Among 10 crystals of two elements, one with a band gap of 4.8 eV within 0.1 eV is sought. The calculations use PBE+U in GPAW, one candidate at a time. Relaxation of the structures had been done with PBEsol before this step. The table gives the known mean atomic mass of every candidate.

| candidate | mean atomic mass (u) |
|---|---|
| Ni3O4 (Fd-3m) | 34.30 |
| NbO2 (Imma) | 41.63 |
| MgO (rock salt) | 20.15 |
| TiO2 (Pnma) | 26.62 |
| CoO (rock salt) | 37.47 |
| FeF2 (rutile) | 31.28 |
| MnO (rock salt) | 35.47 |
| FeO (NiAs type) | 35.92 |
| SnO (rock salt) | 67.35 |
| ZnF2 (rutile) | 34.46 |

Guiding the choice is a rule from earlier results for crystals of two elements: as mean atomic mass rises, band gap mostly falls.

The search begins with TiO2, which gives 2.6 eV. Since the result is too low, MgO is chosen next for its lower mean atomic mass of 20.15 u, and it gives 4.8 eV. That matches 4.8 eV closely enough, so the search stops after two runs.